This search looks for the biaxial strain in the (11-20) plane that gives Mg2GeSnO6 (R3) a strain normal to the plane of -1.61 %, with a tolerance of 0.20 %. All runs use rigid-ion Morse in LAMMPS 22 Jul 2025. The available settings are limited to -2, -1, +1 and +2 %.

The first run, at +1 %, gives -0.75 %.

It is known that a crystal that is stretched in a plane usually gets thinner across it. The value so far being too high, +2 % was chosen next and gave -1.49 %.

This meets the target of -1.61 % within the tolerance, and the search stops after two runs.